# Screening sheets that contain selenium for a given band gap

We search 11 sheets that contain selenium for a band gap of 0.592 eV, within 0.060 eV. Each candidate is calculated in turn with rev-vdW-DF2 in Quantum ESPRESSO.

Earlier calculations provide the mean nearest-neighbour distance for each candidate, as listed in the table.

| candidate | form | mean nearest-neighbour distance (Å) |
|---|---|---|
| SnTeSe | single layer | 2.838 |
| GeBi2Se4 | single layer | 2.831 |
| TiSe2 | single layer | 2.554 |
| GaIn3Se2S2 | single layer | 2.513 |
| SnSeS | parallel, Se over Sn | 2.645 |
| CdSiTe2Se | single layer | 2.780 |
| Mo3TeSe5 | single layer | 2.555 |
| GaSe | turned 180°, Se over Se | 2.465 |
| Mo2Se3S | single layer | 2.471 |
| MoSe2 | turned 180°, Se over Mo | 2.536 |
| As2Se3 | 2 layers | 2.539 |

For sheets that contain selenium, a larger mean nearest-neighbour distance mostly goes with a smaller band gap. The search uses this trend to pick candidates. For MoSe2, the first candidate, the band gap is 1.202 eV. This lies above the target. We therefore try SnSeS, whose mean nearest-neighbour distance is larger, at 2.645 Å. Its result is 0.600 eV. The crystal matches the target within the tolerance. The search ends.